Using PBEsol in Quantum ESPRESSO, we calculate the ionisation energy of 11 films with (001) faces that contain sulfur one at a time until one reaches 6.454 eV, within 0.090 eV.

As a starting point, the following table gives the mean nearest-neighbour distance of each candidate, taken from earlier calculations.

| candidate | crystal structure | film | mean nearest-neighbour distance (Å) |
|---|---|---|---|
| PbS(001) | rock salt | 8.8 Å | 2.86 |
| HfSO(001) | P2_13 | 5.6 Å | 2.10 |
| Ca3Mo3S4O8(001) | – | 8 Å, S at the surface | 1.97 |
| ZrSO(001) | P2_13 | 5.7 Å | 2.11 |
| Cu2S(001) | P4_32_12 | 13.0 Å | 2.23 |
| Os3Se4S2(001) | – | 9 Å, S at the surface | 2.36 |
| Hf3S2O4(001) | – | 8 Å, S at the surface | 2.12 |
| Zn3W3S4O8(001) | – | 7 Å, S at the surface | 1.94 |
| ZrS2(001) | P2_1/c | 6.2 Å | 2.42 |
| Ti3SO5(001) | – | 14 Å, S at the surface | 1.87 |
| InS(001) | Pnnm | 7.9 Å | 2.53 |

Earlier results give a useful pointer here: among films with (001) faces that contain sulfur, those with a larger mean nearest-neighbour distance tend, in most cases, to have a lower ionisation energy.

The first candidate is Cu2S(001), and its ionisation energy comes out as 4.569 eV.

That falls short of the target, which points to a smaller mean nearest-neighbour distance. The next candidate is Ti3SO5(001) (1.87 Å), and it yields 7.185 eV.

The last two results, joined by a straight line, point to a mean nearest-neighbour distance of about 1.97 Å. We take Ca3Mo3S4O8(001), whose mean nearest-neighbour distance of 1.97 Å is closest, and obtain 6.513 eV.

This crystal is therefore the one being looked for, and the search stops.